**A crystal with a set Debye temperature, sought among crystals of space group P4/mmm that contain oxygen**

Which of 13 crystals of space group P4/mmm that contain oxygen has a Debye temperature of 496.5 K, to within 10.0 K? To answer this, the Debye temperature is calculated for one candidate at a time, with MACE-MPA-0 in MACE 0.3.16.

Previous calculations provide the mean nearest-neighbour distance of each candidate, and the table below gathers them together.

```
candidate    mean nearest-neighbour distance (Å)
MgHfAl2O6                                 1.9665
Sr3Ti2NbO9                                2.1378
SrCaHf2O6                                 2.2307
Sr2AlBiO6                                 2.1223
WMoO6                                     1.9267
Ba3ZrHf2O9                                2.2788
SrCa2PbO                                  2.6967
Ba2TaGaO6                                 2.1665
BaCdO2                                    2.5867
MgCdO2                                    2.2882
Ba4CaSn5O15                               2.2431
KLaTi2O6                                  2.1158
HfTiPb2O6                                 2.1644
```

Since earlier results for crystals of space group P4/mmm that contain oxygen show the Debye temperature mostly to be lower when the mean nearest-neighbour distance is larger, the candidates are chosen with this in mind.

We start with MgHfAl2O6. Its Debye temperature is 687.2 K. Since the value exceeds the target, the next candidate should have a larger mean nearest-neighbour distance. This is MgCdO2, at 2.2882 Å, which yields 479.2 K. From the last two results, a straight line suggests a mean nearest-neighbour distance of about 2.2614 Å. The remaining candidate closest to this is Ba3ZrHf2O9 (2.2788 Å), giving 474.7 K. With Ba3ZrHf2O9 the value moved in the wrong direction, which shows that mean nearest-neighbour distance does not decide everything. The search continues. As the result lies below the target, the next choice is SrCaHf2O6, with a smaller mean nearest-neighbour distance of 2.2307 Å. It gives 494.6 K. This is the crystal that was sought, so the search stops after four runs.